### Finding a target band gap among crystals of space group R3m

We look for a crystal with a band gap of 1.42 eV, allowing 0.20 eV, among 9 crystals of space group R3m. One candidate at a time is calculated with PBE+D3(BJ) in ABINIT 10.8.3.

The table below lists the formation energy of each candidate, taken from earlier calculations.

| candidate | formation energy (eV/atom) |
|---|---|
| RbClO3 | -0.813 |
| InSbTeSe2 | -0.294 |
| InSe | -0.480 |
| KClO3 | -0.805 |
| In4TeSe2S | -0.436 |
| InSbTe2Se | -0.255 |
| GaS | -0.731 |
| SiPbSb2 | 0.297 |
| In4TeSeS2 | -0.458 |

For crystals of space group R3m, previous results suggest a simple guide: where the formation energy is higher, the band gap is mostly smaller. The candidates are picked with this in mind. The search starts with In4TeSe2S, which gives 0.25 eV. Since the result lies below the target, we turn to a crystal with a lower formation energy. This is GaS, at -0.731 eV/atom, and it gives 1.51 eV. The search ends with this crystal, after two runs.